**Finding the strain along [001] under uniaxial stress at which MgGeO3 (C2/c) reaches a chosen density**

For MgGeO3 (C2/c), the question is what strain along [001] under uniaxial stress gives a density of 4.466 g/cm³, within 0.005 g/cm³. Runs at different settings were calculated in SIESTA 5.4.2 with LDA. It should be kept in mind that runs are possible only at 0, +1.2, +2.4 and +3.6 %.

The value at +2.4 %, the first setting tried, is 4.450 g/cm³. Because stretching a crystal usually lowers its density, and the value at this point is too low, it makes sense to move to +1.2 %. This run gave 4.477 g/cm³. Between +1.2 % and +2.4 % there are no further settings to try, and the target of 4.466 g/cm³ lies between their results without either being within the tolerance. The closest result is 4.477 g/cm³, obtained with +1.2 %. A straight line between the two points crosses the target at about +1.7 %.